To identify, among 12 crystals of four elements, a crystal with a Debye temperature of 313.70 K to within 10.00 K, MACE-MPA-0 calculations in MACE are carried out for one candidate after another.

Earlier calculations give the volume per atom of each candidate, as listed in the table below.

\begin{tabular}{lrr}
\hline
candidate & structure & volume per atom (Å³) \\
\hline
NaScPBr & R3m & 24.16 \\
Hf2TiWO8 & C222 & 13.55 \\
Mg2ZnHgTe4 & I-42m & 34.05 \\
SrTi2SnO6 & Fm-3m & 12.28 \\
FeCoNi4Pt6 & I4/mmm & 13.57 \\
PtIrWMo & Pmm2 & 15.10 \\
In4SbAs2P & I-4 & 30.30 \\
Cr4AlAuS8 & F-43m & 18.47 \\
HfTiCrN3 & Imm2 & 10.01 \\
Zr3Hf2Pb5O15 & R3m & 15.06 \\
AlGaIn2N4 & P-42m & 13.32 \\
ZrTaCN & P3m1 & 11.73 \\
\hline
\end{tabular}

Which candidate to try is decided with reference to crystals of four elements, for which earlier work shows that a larger volume per atom is mostly accompanied by a lower Debye temperature. The calculation for AlGaIn2N4, the first candidate, yields 456.58 K. To lower the result, a candidate with a larger volume per atom is needed, and NaScPBr (24.16 Å³) is calculated next, giving 293.62 K. This is too low, so a crystal with a smaller volume per atom is taken next: Cr4AlAuS8, whose volume per atom is 18.47 Å³. It gives 343.30 K. No crystal meeting the target of 313.70 K was found. On the basis of the results and of the rule by which candidates were chosen, its volume per atom ought to lie between 18.47 Å³ and 24.16 Å³. None of the untried candidates falls there, and the closest result, that of NaScPBr, was 293.62 K.